We want to find, among 13 cadmium-doped crystals, a crystal with a substitution energy of 5.86 eV, allowing 0.20 eV either way. The substitution energy is calculated one candidate after another with PBE in VASP 6.6.1. Earlier calculations give the distance to the site's neighbours of each candidate, as listed in the table below.

```
candidate,crystal structure,defect,mean distance to neighbours (Å)
Al2AsP,P-4m2,"Cd-doped, cell of 32 atoms",2.59
Mn2BiSbO6,R3,"Cd-doped, cell of 30 atoms",2.29
AlGaInP3,P3m1,"Cd-doped, cell of 24 atoms",2.53
AlN,zinc blende,"Cd-doped, cell of 54 atoms",2.17
TiTaNbAl9,Fmm2,"Cd-doped, cell of 36 atoms",2.88
GaP,R3m,"Cd-doped, +1.6% biaxial strain in the (111) plane, cell of 32 atoms",2.54
ScGa2InO6,R3,"Cd-doped, cell of 40 atoms",2.29
AlGa,Aem2,"Cd-doped, cell of 32 atoms",2.82
Al3CoAg2,P3m1,"Cd-doped, cell of 24 atoms",2.66
VBi2AsO8,I-4,"Cd-doped, cell of 24 atoms",2.46
Ga2InBP4,P3m1,"Cd-doped, cell of 32 atoms",2.49
NaTiCu3Se4,P-43m,"Cd-doped, cell of 36 atoms",2.71
Al2O3,R3m,"Cd-doped, cell of 35 atoms",2.11
```

For cadmium-doped crystals, earlier results indicate that distance to the site's neighbours and substitution energy mostly run against each other. A larger distance to the site's neighbours tends to mean a smaller value of substitution energy, and we let this steer the search.

Beginning with Cd-doped AlGa, we find 0.51 eV.

That falls short, so we pick a candidate with a smaller distance to the site's neighbours, namely Cd-doped Mn2BiSbO6 (2.29 Å), which yields 1.46 eV.

Since the result is too low, we choose Cd-doped Al2O3, whose distance to the site's neighbours of 2.11 Å is smaller. The calculation gives 8.08 eV.

A straight line through the last two results puts the target at a distance to the site's neighbours of about 2.17 Å. Of the candidates left, Cd-doped AlN comes nearest with 2.17 Å, and it gives 5.98 eV.

The result meets the condition, so this is the crystal sought, found after four runs.